# The thickness of a film with (010) faces that gives Ga (Cmce) a chosen work function

At what thickness of a film with (010) faces does the work function of Ga (Cmce) come to 4.57 eV, within a tolerance of 0.02 eV? Calculations with MS2 in GPAW are used to find out. The crystal structures used here had been relaxed beforehand with PBE. For this question the available runs cover 3.9, 7.7, 11.6 and 15.5 Å only.

A first calculation at 11.6 Å returns 4.44 eV. The value lies below the target. With only one point it is unclear in which direction to move, so the next run is at 7.7 Å. It gives 4.34 eV. Moving in that direction took the value further from the target, so the next run is made at 15.5 Å, in the opposite direction, and gives 4.57 eV. This meets the target of 4.57 eV within the tolerance, and the search is complete.